### Share of S replaced by Se required for a target mean nearest-neighbour distance in PtSnS4 (single layer)

The aim is to find the share of S replaced by Se at which PtSnS4 (single layer) has a mean nearest-neighbour distance of 2.431 Å, to within 0.006 Å. Calculations were performed with PET-MAD-S 1.6 using UPET. Results exist for the settings 0, 25, 62.5, 87.5 and 100 % only. Intermediate settings were not computed.

Starting at 87.5 %, the value obtained is 2.522 Å. As the result exceeds the target and its dependence is not yet known, a further run is made at 25 %. It gives 2.455 Å. On a straight line through the last two results, the target lies at approximately 3 %. At 0 %, the closest available setting, the value is 2.432 Å. This value lies within the tolerance of the target, and the search stops after three runs.